### Target shortest interatomic distance for YN (rock salt): search over biaxial strain in the plane normal to [111]

Goal: a shortest interatomic distance of 2.428 Å for YN (rock salt), within 0.001 Å, by varying the biaxial strain in the plane normal to [111]. All runs use PBEsol in the unnamed plane-wave code. Calculations can be run at -1.25, -0.42, 0 and +0.42 % and at no other settings.

The search starts at +0.42 % with a result of 2.433 Å. It is known that stretching a crystal usually moves its atoms apart. As the value so far is too high, 0 % is chosen next and yields 2.428 Å. This meets the target 2.428 Å within the tolerance. The search ends here, after two runs.